# How the band gap of TiO2 (P4_2/mnm) depends on strain along [001] under uniaxial stress

The question is at which strain along [001] under uniaxial stress the band gap of TiO2 (P4_2/mnm) reaches 1.891 eV, within 0.005 eV. I answered it with PBE calculations in FLEUR MaX-R8.1. Any run would have to use one of -2, -1, 0, +1 and +2 %.

At +2 %, the first result is 1.784 eV. Since the first run already used a setting at the end of the range, there was nowhere to go but back. Its value had been too low. I moved to +1 %. That run gives 1.810 eV.

A linear estimate through the last two runs points to about −2.1 %. −2 % is the nearest setting available, and it gives 1.893 eV. That is within the tolerance, so the search stops here.